At which strain along [0001] under uniaxial stress does the maximum zone-centre phonon frequency without LO shift of CrSi2 (P6_422) come to 483 cm⁻¹? The tolerance is 1 cm⁻¹. To answer this, I ran r2SCAN calculations in the unnamed plane-wave code. Results can be computed for -1.2, 0, +1.2 and +2.4 %, but not for any other setting.

At 0 %, the first run gives 492 cm⁻¹. The first result is too high. It is not yet clear which way to go. To find out, a run at +2.4 % follows. It gives 477 cm⁻¹. A straight line through the last two runs reaches the target at about +1.4 %. The nearest available setting is +1.2 %. It gives 484 cm⁻¹. This value is close enough to 483 cm⁻¹. No further runs are needed.

The following table gives each run in the order of calculation.

```
strain (%)  max. phonon at Γ, no LO shift (cm⁻¹)
0                                            492
2.4                                          477
1.2                                          484
```